The task is to find, among 13 crystals that contain tantalum, one with a shear modulus of 167 GPa ± 6 GPa. Candidates are calculated one after another with PET-OMAD-S in UPET.

The table below summarises the mean nearest-neighbour distance for each candidate, taken from earlier calculations.

| candidate | structure | mean nearest-neighbour distance (Å) |
|---|---|---|
| HfTaVC3 | Imm2 | 2.17 |
| ZrTaV4 | Cm | 2.63 |
| ZrTaV2N4 | R-3m | 2.12 |
| Zr2Ta2SiC3 | R3m | 2.29 |
| TaWMo3N5 | P3m1 | 2.16 |
| Ta5P6 | P6_3/mcm | 2.49 |
| TiTa | Cmmm | 2.79 |
| Ta2NbW3C5 | P1 | 2.16 |
| TaNbSb2 | P1 | 2.77 |
| Li2TaSbO6 | P4/m | 2.05 |
| Ta2Nb2TeC2S | Pmn2_1 | 2.36 |
| TiTaRe2 | Pmmm | 2.68 |
| TaVN2 | P321 | 2.00 |

A guide for the search comes from earlier results for crystals that contain tantalum. Within this group, a larger mean nearest-neighbour distance mostly goes with a lower shear modulus.

TaNbSb2 is calculated first, and its shear modulus is 66 GPa. Since the value is too low, the next crystal should have a smaller mean nearest-neighbour distance. The choice is TaWMo3N5, at 2.16 Å, and it yields 135 GPa. The result lies below the target, which points to a smaller mean nearest-neighbour distance. The next candidate is TaVN2, with 2.00 Å, and it gives 167 GPa. The result matches the target of 167 GPa within the tolerance, and this crystal is the one sought. The search ends after three runs.